**Which of the crystals that contain hafnium has the wanted band gap**

The task is to find, among 10 crystals that contain hafnium, a crystal whose band gap is 4.544 eV within 0.200 eV. Calculations with SCAN in VASP treat one candidate after another. Before these calculations, the crystal structures had been relaxed with r2SCAN. Below, the mean atomic mass is listed for each candidate. These values are already known.

| candidate | structure | mean atomic mass (u) |
|---|---|---|
| ZrHfCN | P4/mmm | 73.9 |
| Zr2Hf3O10 | I4/mmm | 58.5 |
| HfO2 | Pa-3 | 70.2 |
| HfW2 | cubic Laves | 182.1 |
| HfSi2GeO8 | P3m1 | 36.3 |
| Hf5CN4 | I4/m | 96.0 |
| LuHf2TaO8 | I-4 | 70.1 |
| Zr2Hf3Ti2Si5 | C2 | 79.5 |
| HfO2 | Fd-3m | 70.2 |
| Zr3HfO8 | Amm2 | 48.3 |

Within crystals that contain hafnium, earlier results link a higher mean atomic mass to a smaller band gap in most cases. This points the search to the next candidate.

The calculation for ZrHfCN, the first candidate, gives 0.000 eV. Too low. The next candidate should have a lower mean atomic mass, so we take HfSi2GeO8 (36.3 u). Its result is 4.727 eV. The search stops here, since this crystal meets the requirement. It took two runs.